Goal: find among 12 crystals that contain barium one with a maximum zone-centre phonon frequency without LO shift of 726 cm⁻¹ within 20 cm⁻¹. Candidates are calculated one after another using r2SCAN in the unnamed plane-wave code. The following table gives the bulk modulus of each candidate. All values come from earlier calculations.

| candidate | bulk modulus (GPa) |
|---|---|
| BaCaHf2O6 (P4/mmm) | 173 |
| BaZrS3 (Pnma) | 54 |
| Ba2TaAlO6 (Fm-3m) | 178 |
| Ba2LaSbO6 (R-3) | 128 |
| Ba3ZrPb2O9 (P-3m1) | 137 |
| BaZrAg2Te4 (Cmm2) | 21 |
| BaIn2 (P4/nmm) | 31 |
| Ba3ZrSn2O9 (P-3m1) | 161 |
| BaAl2 (cubic Laves) | 44 |
| Ba2SnPbO6 (Fm-3m) | 125 |
| BaO2 (I4/mmm) | 77 |
| BaCaNb2O6 (P4/mmm) | 189 |

Earlier results for crystals that contain barium show a trend. Those with a higher bulk modulus mostly have a higher maximum zone-centre phonon frequency without LO shift. This guides the choice of the next candidate.

First: Ba3ZrPb2O9. Result: 749 cm⁻¹. Too high. So the next pick has a lower bulk modulus. Ba2LaSbO6, with 128 GPa, gives 721 cm⁻¹. This is the crystal that was looked for. The search ends here.